The target is a band gap of 1.0 eV, with a tolerance of 0.1 eV. We compute candidates from 11 crystals of space group C2 that contain arsenic one after the other, using PBEsol in the unnamed plane-wave code.

The table below lists the mean nearest-neighbour distance of each candidate from earlier calculations.

| candidate | mean nearest-neighbour distance (Å) |
|---|---|
| Cd2Si2AsP3 | 2.337 |
| Nb3AsP2 | 2.525 |
| Zn2Sn2AsP3 | 2.410 |
| Cd2Sn2AsP3 | 2.539 |
| Cd2Ge2AsP3 | 2.398 |
| Al4GaIn5Sb8As2 | 2.656 |
| Zn2Si2AsP3 | 2.289 |
| AlGaAg2As2I2 | 2.494 |
| Al3Ga2As5 | 2.454 |
| Al3InSb2As2 | 2.536 |
| AuSnAs | 2.542 |

Among crystals of space group C2 that contain arsenic, a larger mean nearest-neighbour distance has mostly gone together with a smaller band gap in earlier results, and the search makes use of this. Candidate one is Cd2Ge2AsP3, which yields 0.5 eV. Too low. Next comes Zn2Si2AsP3, with a smaller mean nearest-neighbour distance of 2.289 Å. We obtain 1.1 eV. This crystal is the one the search looks for, and the search ends after two runs.